We search 10 crystals that contain boron for a density of states near the Fermi level of 0.21 states/eV per atom, within 0.01 states/eV per atom, calculating one candidate at a time with r2SCAN+rVV10 in VASP. The structures used here had first been relaxed with PBE+D3(BJ). The table below gives the known mean atomic mass of every candidate.

```json
[
  {"candidate": "AlB3Sb2P2", "structure": "Pmm2", "mean atomic mass (u)": 45.6},
  {"candidate": "ScB3N4", "structure": "Imm2", "mean atomic mass (u)": 16.7},
  {"candidate": "AlGaB2N4", "structure": "P3m1", "mean atomic mass (u)": 21.8},
  {"candidate": "AlBSb2", "structure": "P-3m1", "mean atomic mass (u)": 70.3},
  {"candidate": "AlBAsN", "structure": "Pmm2", "mean atomic mass (u)": 31.7},
  {"candidate": "AlB3Sb4", "structure": "P-6m2", "mean atomic mass (u)": 68.3},
  {"candidate": "Al2B2PN3", "structure": "P3m1", "mean atomic mass (u)": 18.6},
  {"candidate": "Ga2B2PN3", "structure": "P3m1", "mean atomic mass (u)": 29.3},
  {"candidate": "In2B2PN3", "structure": "P3m1", "mean atomic mass (u)": 40.5},
  {"candidate": "AlB3P2N2", "structure": "P3m1", "mean atomic mass (u)": 18.7}
]
```

For crystals that contain boron, previous calculations show a trend: the mean atomic mass and the density of states near the Fermi level mostly rise together. A higher mean atomic mass therefore suggests a higher density of states near the Fermi level. Starting with AlGaB2N4, we obtain a density of states near the Fermi level of 0.33 states/eV per atom. To lower the result, we choose ScB3N4, whose mean atomic mass of 16.7 u is lower. The calculation gives 0.15 states/eV per atom. Based on a straight line through the last two values, the target lies at a mean atomic mass of approximately 18.4 u. The closest candidate not yet calculated is Al2B2PN3, at 18.6 u, and its result is 0.21 states/eV per atom. That settles the search: this crystal is the one wanted.